A search of crystals that contain boron for a given transverse speed of sound

The question to be answered is which of 12 crystals that contain boron has a transverse speed of sound of 2.371 km/s, within 0.070 km/s. The transverse speed of sound is calculated for one candidate at a time with SevenNet-0 in SevenNet 0.13.0. The table below lists the volume per atom of the candidates, taken from earlier calculations.

```
candidate           volume per atom (Å³)
CaPbB4C4 (I422)                     11.6
In2BAs3 (P3m1)                      23.7
MnCo3B4 (Pm)                         7.9
Al3BAs2P2 (Pm)                      19.4
MoB2 (P6/mmm)                        8.9
Al4GaB3Sb8 (Cm)                     24.8
MgPbB4C4 (P2/m)                     11.6
Al2B3Sb5 (Imm2)                     22.1
Ti6GaBSb (P-6)                      16.1
MnFeB2 (Amm2)                        8.2
GaB3As4 (Pmm2)                      15.8
Sc9In2SnB3 (P-3m1)                  20.6
```

Earlier results for crystals that contain boron show a tendency for a larger volume per atom to go with a lower transverse speed of sound, and this tendency guides the search. The search is begun with GaB3As4, for which 2.877 km/s is obtained. As the result is too high, Al3BAs2P2 is taken next, its volume per atom of 19.4 Å³ being larger. The calculation gives 3.258 km/s. The rule of thumb is not followed by Al3BAs2P2, whose result lies further from the target. Factors other than the volume per atom must therefore play a part, and the search is continued. A value above the target calls for a crystal with a larger volume per atom. The choice falls on In2BAs3 (23.7 Å³), which yields 1.703 km/s. From a linear estimate based on the last two results, the target should be met at a volume per atom near 21.9 Å³. The closest candidate left is Al2B3Sb5, with 22.1 Å³, for which 2.307 km/s is obtained. This crystal is therefore the one sought, and the search is ended.